At which pressure does the density of HfTiO2 (R-3m) come to 10.66 g/cm³, to within 0.03 g/cm³? We answer this question with PBEsol calculations in VASP 6.6.1. Calculations are available only at the following settings: 0, 5, 10 and 15 GPa.

A first calculation at 0 GPa gives a value of 10.26 g/cm³. Because pressure raises the density, a result that is too low tells us on which side of the current setting to look. The next run uses 5 GPa and yields 10.47 g/cm³. A straight line through the last two runs reaches the target at about 9.5 GPa. The nearest available setting is 10 GPa, which gives 10.68 g/cm³. This value is close enough to 10.66 g/cm³, and the search is complete after three runs.

We now collect the runs described above in a single table, keeping the order in which they were made.

| pressure (GPa) | density (g/cm³) |
|---|---|
| 0 | 10.26 |
| 5 | 10.47 |
| 10 | 10.68 |